We're looking among 13 tin-doped crystals for one with a substitution energy of 1.902 eV, to within 0.200 eV. We work through them one by one, using PBE in VASP 6.6.1.

Let's start from what we have: the distance to the site's neighbours of every candidate, known from earlier calculations.

<table>
<tr><th>candidate</th><th>crystal structure</th><th>defect</th><th>mean distance to neighbours (Å)</th></tr>
<tr><td>Sb</td><td>R-3m</td><td>Sn-doped, cell of 32 atoms</td><td>2.9695</td></tr>
<tr><td>NaLiNb2O6</td><td>R3</td><td>Sn-doped, cell of 40 atoms</td><td>2.0561</td></tr>
<tr><td>MgAlAu2</td><td>P6_3/mmc</td><td>Sn-doped, cell of 32 atoms</td><td>2.8052</td></tr>
<tr><td>InBP2</td><td>P-4m2</td><td>Sn-doped, cell of 32 atoms</td><td>2.5223</td></tr>
<tr><td>AlGaIn2O6</td><td>P-6m2</td><td>Sn-doped, cell of 30 atoms</td><td>2.1399</td></tr>
<tr><td>AlGaInP3</td><td>Imm2</td><td>Sn-doped, cell of 30 atoms</td><td>2.6892</td></tr>
<tr><td>K2NbSbO6</td><td>Fm-3m</td><td>Sn-doped, cell of 40 atoms</td><td>2.0685</td></tr>
<tr><td>NbAl6Mo</td><td>P4/mmm</td><td>Sn-doped, cell of 32 atoms</td><td>2.8865</td></tr>
<tr><td>InPt5As</td><td>P4/mmm</td><td>Sn-doped, cell of 28 atoms</td><td>2.8761</td></tr>
<tr><td>Ga3Te4</td><td>Fd-3m</td><td>Sn-doped, cell of 28 atoms</td><td>3.0661</td></tr>
<tr><td>AlGaPN</td><td>R3m</td><td>Sn-doped, cell of 28 atoms</td><td>2.3443</td></tr>
<tr><td>Na2LiGaAs2</td><td>Cmce</td><td>Sn-doped, cell of 24 atoms</td><td>2.8062</td></tr>
<tr><td>K2BiSbO6</td><td>R3</td><td>Sn-doped, cell of 40 atoms</td><td>2.1139</td></tr>
</table>

Earlier results for tin-doped crystals show that those with a larger distance to the site's neighbours mostly have a lower substitution energy. We can use that to guide the choice.

Our first calculation is for Sn-doped AlGaPN, and it gives 0.845 eV. This is too low. A crystal with a smaller distance to the site's neighbours is next. This is Sn-doped AlGaIn2O6, with a distance to the site's neighbours of 2.1399 Å. It gives 0.948 eV. Since the result is below the target, we pick Sn-doped NaLiNb2O6 with its smaller distance to the site's neighbours of 2.0561 Å. That gives 6.302 eV. A straight line through the last two results puts the target at a distance to the site's neighbours of about 2.1250 Å. The closest remaining candidate is Sn-doped K2BiSbO6, at 2.1139 Å, and it gives 1.800 eV. That's within the tolerance of the target, so we have found our crystal.